**The mean nearest-neighbour distance of Si4GeSnO12 (C2) as a function of the pressure**

We seek the pressure at which Si4GeSnO12 (C2) attains a mean nearest-neighbour distance of 1.6473 Å, within 0.0004 Å, using PBEsol calculations in VASP. Calculations are, however, available only at 0, 2, 4 and 8 GPa, so the answer must be drawn from these settings alone.

Starting at 2 GPa, one obtains 1.6492 Å. It is known that pressure usually brings the atoms closer together. As the result obtained so far is too high, the search moves accordingly to 8 GPa, where the value is 1.6434 Å. Drawing a straight line through the two most recent results, one expects the target at roughly 4.0 GPa. At 4 GPa, the nearest available setting, the value is 1.6470 Å. This agrees with the target of 1.6473 Å to within the tolerance, and the search ends after three runs.